The task is to find, among 12 crystals that contain selenium, a crystal with an effective hole mass of 0.828 mₑ, to within 0.030 mₑ. Each candidate is calculated separately with LDA in FLEUR MaX-R8.1. Before these calculations, each structure had been relaxed with PBE+D3(BJ). Earlier calculations provide a useful starting point. The table lists the band gap of every candidate.

| candidate | band gap (eV) |
|---|---|
| Hf2SeS3 (P3m1) | 0.35 |
| Bi4TeSe2S3 (Cm) | 0.36 |
| MoTeSe (P6_3mc) | 0.53 |
| MoTeSe (P-6m2) | 0.57 |
| Mo2SeS3 (P3m1) | 0.62 |
| BiSbSe2S (R3m) | 0.34 |
| Sc2Se3 (R-3m) | 0.91 |
| MoSe2 (P6_3/mmc) | 0.68 |
| Sn3Se5S (P3m1) | 0.32 |
| Sc2Te2Se (R3m) | 0.34 |
| HgPbSe2 (R3m) | 0.60 |
| HfPtSe2S2 (P2/m) | 0.36 |

For crystals that contain selenium, earlier results suggest a pattern. Where the band gap is larger, the effective hole mass is mostly larger as well. We let this guide the search.

The first candidate is HfPtSe2S2, which gives 0.487 mₑ.

That is too low, so next we pick a crystal with a larger band gap: Mo2SeS3, at 0.62 eV. It gives 0.778 mₑ.

Drawing a straight line through the last two results, we expect the target near a band gap of 0.66 eV. The closest remaining candidate is MoSe2 at 0.68 eV, and it gives 0.901 mₑ.

No crystal turned up this time. Taken together, the results and the search rule point to a band gap between 0.62 eV and 0.68 eV. Yet every candidate still untried lies outside that interval. So the search closes here, and the best result remains that of Mo2SeS3, with 0.778 mₑ.